A mean nearest-neighbour distance of 2.080 Å, within 0.001 Å, is targeted for ZrTi4N5 (C2/m) by varying the strain along [010] under uniaxial stress. All runs were made in the unnamed plane-wave code with PBEsol. The available settings are limited to -3, -2, -1 and 0 %.

The initial run was done at 0 % and yields 2.085 Å.

The value so far is too high. Since stretching a crystal usually moves its atoms apart, the next run uses -2 %, which gives 2.080 Å.

This meets the target: at -2 %, 2.080 Å is obtained, after two runs in total.